Goal: find the pressure at which BaZnSe2 (P3m1) has a lattice parameter a of 4.285 Å within 0.007 Å, using AM05 calculations in VASP. At settings other than 0, 0.5, 1, 1.5 and 2 GPa, no runs can be done.

A first calculation at 0 GPa returns 4.418 Å.

The value so far is too high. Since pressure usually shortens the lattice parameters, the next run moves to 1 GPa, which gives 4.346 Å.

Drawing a straight line through the last two points puts the target near 1.85 GPa, so 2 GPa comes next and gives 4.286 Å.

The target of 4.285 Å is met within the tolerance, and the search is complete after three runs.